# Tuning the mean nearest-neighbour distance of TaNiSi2 (I4/mmm) by pressure

Using VASP 6.6.1 with PBEsol, runs at several values of the pressure are made until the mean nearest-neighbour distance of TaNiSi2 (I4/mmm) is within 0.001 Å of 2.549 Å. Runs are available only at the following settings: 0, 2.5, 5 and 7.5 GPa.

Starting at 0 GPa, the calculation gives 2.569 Å. Going to 5 GPa is the natural next step, because the value is too high and pressure usually brings the atoms closer together. The run at 5 GPa gives 2.549 Å. This result is close enough to the target of 2.549 Å, and the search stops after two runs.